Which share of Ru replaced by Ir gives RuO2 (rutile) a lattice parameter c of 3.137 Å within 0.003 Å? Runs with r2SCAN in the unnamed code answer this. The available settings are limited to 0, 25, 50, 75 and 100 %.

Run 1 at 75 %: 3.149 Å.
Too high, direction unknown from one run. Second run at 100 % gives 3.161 Å.
The last two runs, joined by a straight line, put the target near 50 %. At 50 %, the closest setting available: 3.137 Å.
The search is complete after three runs, as this result lies within tolerance.